The density of states near the Fermi level of NbW (Cmmm) depends on the thickness of a film with (010) faces. Using rMS-RPBEl in VASP 6.6.1, we search for the setting that brings it to 0.97 states/eV per atom, within 0.02 states/eV per atom. Calculations can be carried out only at the following settings: 4.5, 6.8, 9.1 and 11.3 Å.

The first run, at 9.1 Å, gives 0.83 states/eV per atom. Too low so far. To find out which way the value moves, we try 4.5 Å and obtain 1.19 states/eV per atom. Since the results at 4.5 Å and 9.1 Å enclose the target, 6.8 Å is chosen next. The value there is 0.98 states/eV per atom. With this value the target of 0.97 states/eV per atom is met within the tolerance, and the search is finished.

The following table records each of the preceding runs, arranged in the order in which they were made.

\begin{tabular}{lr}
\hline
thickness (Å) & DOS within 0.2 eV of the Fermi level (states/eV per atom) \\
\hline
9.1 & 0.83 \\
4.5 & 1.19 \\
6.8 & 0.98 \\
\hline
\end{tabular}